The aim is to find the biaxial strain in the (0001) plane at which Mg4SiGeO8 (P3m1) reaches a volume per atom of 11.6 Å³, to within 0.1 Å³. We use MACE-MPA-0 calculations, run in MACE. The settings we can compute are limited to -1.5, 0, +1.5 and +3 %.

We start at -1.5 %, which gives 10.8 Å³. The value so far is too low. Since stretching a crystal usually gives it more volume, the next setting to try is 0 %, which gave 11.1 Å³. The linear estimate from the last two runs is about +2.5 %. The nearest setting we can use is +3 %, and it gives 11.7 Å³. That falls within the tolerance, which finishes the search after three runs.